The target is a band gap of 0.80 eV, with a tolerance of 0.03 eV, and the candidates are 8 crystals that contain zinc. Their band gap is calculated one by one with LDA in Quantum ESPRESSO. Before these calculations, the structures were relaxed with a different method, PBEsol. The following table gives the mean atomic mass of each candidate, which is known beforehand.

| candidate | mean atomic mass (u) |
|---|---|
| ZnSiN2 (R3m) | 30.4 |
| ZnGeN2 (R3m) | 41.5 |
| ZnSnN2 (R3m) | 53.0 |
| ZnCdSe2 (P3m1) | 83.9 |
| Mg2Zn3O5 (R3m) | 32.5 |
| MgZn2CdO4 (Amm2) | 41.4 |
| MgZnCd2O4 (P4/mmm) | 47.3 |
| MgZnSn2O4 (P3m1) | 48.9 |

Among crystals that contain zinc, earlier results show that those with a higher mean atomic mass mostly have a smaller band gap. This trend guided the choice of candidates.

The search begins with MgZnSn2O4, for which the calculation gives 0.00 eV. Since the result lies below the target, the next candidate should have a lower mean atomic mass. This is ZnSiN2, with 30.4 u, and its calculation gives 0.80 eV. Since this lies within the tolerance, the crystal in question is the one sought, and the search stops after two runs.